For Ta5Si3 (I4/mcm), the question is which biaxial strain in the (001) plane yields a mean nearest-neighbour distance of 2.554 Å within 0.001 Å. Calculations with LDA, carried out in VASP 6.6.1, provide the answer. It should be kept in mind that the calculations were restricted to -1, -0.5, 0, +0.5 and +1 %.

We begin at −0.5 %, where the calculation yields 2.534 Å. The current value is too low, and the physics offers a clear guide here: stretching a crystal usually moves its atoms apart. Following this, the search turns to +0.5 %, where the value is 2.547 Å. A straight line through the last two runs reaches the target at about +1.04 %. The nearest available setting is +1 %, which gives 2.554 Å. The value falls within the tolerance, and the search stops here, having used three runs.